To find the shear strain between [0001] and [11-20] at which NaLiNb2O6 (R3) attains a band gap of 3.111 eV, within 0.006 eV, we performed a series of PBE calculations with GPAW. Structural relaxation had been carried out separately with PBEsol before the properties were computed. Since runs are possible only at 0, +0.75, +1.5 and +2.25 %, the answer is restricted to these values.

Starting at 0 %, we obtain 3.162 eV. With the first run at the edge of the range giving too high a value, the search could continue in one direction only, and the run at +0.75 % then gave 3.131 eV. The straight line defined by the last two results crosses the target at approximately +1.23 %, so the next run was made at +1.5 %, the nearest available setting. It yields 3.099 eV. The search closed without success. Of the two adjacent settings +0.75 % and +1.5 %, whose results enclose the target of 3.111 eV, +1.5 % comes nearer with 3.099 eV, but still lies outside the tolerance, as does the other. Interpolating linearly between them gives about +1.22 % for the target.

All calculations referred to in the preceding paragraphs are gathered in the table below, listed chronologically.

```
strain (%),band gap (eV)
0,3.162
0.75,3.131
1.5,3.099
```